We want the density of CsRbH2 (P4/mmm) to come to 3.678 g/cm³, within 0.010 g/cm³, by changing the biaxial strain in the (110) plane. Calculations with AM05 in Quantum ESPRESSO show when it does. The choice is limited to -2.4, -1.2, 0, +1.2 and +2.4 %, the only settings at which runs can be made.

The search begins at +2.4 %, which gives 3.491 g/cm³.

So far the result is too low. We know that stretching a crystal usually lowers its density, so we move to 0 % and get 3.615 g/cm³.

A linear estimate from the last two runs points to about −1.2 %, so we run at −1.2 %, the closest setting, and get 3.682 g/cm³.

That is close enough to the target of 3.678 g/cm³, and we are done after three runs.